Search among 11 point defects in crystals that contain thallium for one with a defect formation energy of 3.05 eV, with a tolerance of 0.30 eV. The defect formation energy of each candidate is calculated in turn, with PBEsol in VASP 6.6.1. From earlier runs, the outward shift of the neighbours of each candidate is as follows.

```json
[
  {"candidate": "LaTlSe2", "crystal structure": "R-3m", "defect": "La vacancy, cell of 27 atoms", "mean outward shift of neighbours (Å)": 0.28},
  {"candidate": "Tl2Pt10AsP", "crystal structure": "Pmmm", "defect": "P-on-Pt antisite (site 4 of 5), cell of 28 atoms", "mean outward shift of neighbours (Å)": 0.21},
  {"candidate": "InTlS2", "crystal structure": "R-3m", "defect": "Tl vacancy, cell of 27 atoms", "mean outward shift of neighbours (Å)": 0.01},
  {"candidate": "YTlS2", "crystal structure": "R-3m", "defect": "Y-on-Tl antisite, cell of 28 atoms", "mean outward shift of neighbours (Å)": -0.23},
  {"candidate": "AlTlSeS", "crystal structure": "R3m", "defect": "Al-on-Se antisite, cell of 28 atoms", "mean outward shift of neighbours (Å)": 0.18},
  {"candidate": "Al3Tl3SbAs2P3", "crystal structure": "P31m", "defect": "As-on-Tl antisite (next to 1 As and 3 P), cell of 36 atoms", "mean outward shift of neighbours (Å)": -0.07},
  {"candidate": "MgTl", "crystal structure": "CsCl type", "defect": "Mg vacancy, cell of 31 atoms", "mean outward shift of neighbours (Å)": -0.12},
  {"candidate": "TlAuP2", "crystal structure": "R3m", "defect": "Au vacancy, cell of 27 atoms", "mean outward shift of neighbours (Å)": -0.71},
  {"candidate": "ZnGaTlO4", "crystal structure": "R3m", "defect": "Tl vacancy, cell of 27 atoms", "mean outward shift of neighbours (Å)": 0.16},
  {"candidate": "TlPt5Si", "crystal structure": "P4/mmm", "defect": "Tl vacancy, +2.25% biaxial strain in the (001) plane, cell of 27 atoms", "mean outward shift of neighbours (Å)": -0.08},
  {"candidate": "TlBiTeSe", "crystal structure": "R3m", "defect": "Bi vacancy, cell of 27 atoms", "mean outward shift of neighbours (Å)": 0.12}
]
```

Previous data on point defects in crystals that contain thallium link a larger outward shift of the neighbours to a higher defect formation energy in most cases, and that steers which candidate comes next. For the As-on-Tl antisite in Al3Tl3SbAs2P3, the first candidate, the calculated defect formation energy is 0.63 eV. Below target, so the next pick is the Al-on-Se antisite in AlTlSeS, whose outward shift of the neighbours, 0.18 Å, is larger. Result: 3.05 eV. This is the crystal we were looking for, so the search stops here.